This search asks which of 14 crystals that contain scandium reaches an effective electron mass of 1.7 mₑ, with a tolerance of 0.1 mₑ. The calculations use revTPSS in VASP and treat the candidates one by one. For these calculations we started from crystal structures that had been relaxed with r2SCAN. We can draw on earlier calculations here, since they give the minimum direct gap of every candidate. The table that follows summarizes them.

| candidate | structure | minimum direct gap (eV) |
|---|---|---|
| La2ScAlSe6 | Fm-3m | 0.834 |
| ScAlIn2N4 | C2/m | 1.831 |
| ScTaO4 | I4_1/a | 4.247 |
| BaSrScNbO6 | R3 | 3.023 |
| ScInCu2O4 | P2/m | 1.402 |
| Sc3GaO6 | R3 | 4.580 |
| Sc2Cd3SnO8 | Cm | 1.255 |
| ScZnInO4 | R3m | 1.837 |
| Sc2AlIn2N5 | R-3m | 1.846 |
| YSc2In2N5 | R-3m | 1.180 |
| BaScNbPbO6 | R3 | 2.887 |
| ScGaIn2N4 | C2/m | 1.161 |
| Sc2Hg3Sb4 | P-43m | 0.610 |
| Sc2AlBiO6 | R3 | 2.604 |

A helpful pattern comes from earlier results for crystals that contain scandium: when the minimum direct gap is larger, the effective electron mass is mostly larger too. We use this to decide where to look. We begin with La2ScAlSe6, whose effective electron mass comes out as 0.4 mₑ. The result is too low. Following our rule, we turn to ScTaO4, which has a larger minimum direct gap of 4.247 eV, and obtain 1.6 mₑ. Since this result falls within the tolerance, we have found the crystal that matches 1.7 mₑ, after two runs.